Among 12 crystals of space group P1, we seek one whose formation energy equals -1.8753 eV/atom within 0.0800 eV/atom. The formation energy is computed with PBE in CP2K 2026.2, for a single candidate per run.

Before the search, the mean atomic mass of each candidate is available. The values are these:

\begin{tabular}{lr}
\hline
candidate & mean atomic mass (u) \\
\hline
Na8TeSeO10 & 28 \\
Li3VTe4O12 & 39 \\
Li3NbTe4O12 & 41 \\
YAl6InO12 & 28 \\
ScAlGaInN4 & 39 \\
Li3TaTe4O12 & 45 \\
Si2As3PO14 & 27 \\
Li2In2SiGe3O12 & 34 \\
Si2GePbN4O2 & 42 \\
TaNb3As3P & 89 \\
Ti3GeAs4O2 & 55 \\
LuYAl6O12 & 31 \\
\hline
\end{tabular}

Earlier results for crystals of space group P1 show that those with a higher mean atomic mass mostly have a higher formation energy. This guides the choice of the next candidate. Run 1: Li3TaTe4O12, which gives -1.4805 eV/atom. We are above the target and go to a lower mean atomic mass: the calculation for Li2In2SiGe3O12, with a mean atomic mass of 34 u, yields -1.8259 eV/atom. This crystal is therefore the one we were looking for, and the search ends after two runs.